We want a mean nearest-neighbour distance of 2.2813 Å for ZrHfN2 (P-6m2), within 0.0010 Å. The setting to change is the biaxial strain in the (0001) plane. All runs are PET-OMAD-S calculations in UPET. The available settings are 0, +0.8, +1.6 and +2.4 %. Runs at any other setting are not possible.

At 0 %, the first run gives 2.2532 Å. So far the result is too low. Because stretching a crystal usually moves its atoms apart, the next setting is +1.6 %. It gives 2.2710 Å. We draw a straight line through the last two results. It meets the target near +2.53 %. We run at +2.4 %, the closest setting, and get 2.2807 Å. It is within the tolerance. So three runs were enough to reach the target.

The following table collects the runs described above. The first run made is at the top.

| strain (%) | mean nearest-neighbour distance (Å) |
|---|---|
| 0 | 2.2532 |
| 1.6 | 2.2710 |
| 2.4 | 2.2807 |